# A target formation energy among crystals of space group I-42m

This section searches 9 crystals of space group I-42m for a formation energy of −3.2702 eV/atom, with a tolerance of 0.0200 eV/atom. Each candidate is calculated in turn with r2SCAN using GPAW.

The table below lists the volume per atom of every candidate, taken from earlier calculations.

| candidate | volume per atom (Å³) |
|---|---|
| ZnAg2SiS4 | 20.799 |
| Cu2HgSiTe4 | 28.001 |
| AlGaBi2Sb4 | 35.794 |
| ZnAg2SnS4 | 22.894 |
| NbCu3Se4 | 21.878 |
| SrZrAl2O6 | 10.194 |
| Zr4Ag4Si5Ge3 | 17.425 |
| GaInAg2S4 | 23.064 |
| ZnAg2GeS4 | 21.459 |

Earlier results for crystals of space group I-42m show that those with a larger volume per atom mostly have a higher formation energy. This guides the choice of candidates. The calculation for Cu2HgSiTe4, taken first, yields −0.1669 eV/atom. This result is too high, so the next candidate has a smaller volume per atom: Zr4Ag4Si5Ge3, with 17.425 Å³. It gives −0.3567 eV/atom. The result lies above the target. The search therefore moves to SrZrAl2O6, whose volume per atom is smaller at 10.194 Å³, and obtains −3.2758 eV/atom. This is the crystal that was looked for, and the search ends.